At what strain along [100] under uniaxial stress is the mean nearest-neighbour distance of Rb2PtS2 (Immm) equal to 2.801 Å, within 0.001 Å? We settle this with PBE calculations in VASP. Calculations can be done at -3.6, -2.4, -1.2 and 0 % and at no other settings.

A first run at 0 % comes out at 2.808 Å. The current value is too high. From physics, stretching a crystal usually moves its atoms apart, so the search moves on to -1.2 %. The result is 2.801 Å. This is within the tolerance, and no further runs are needed.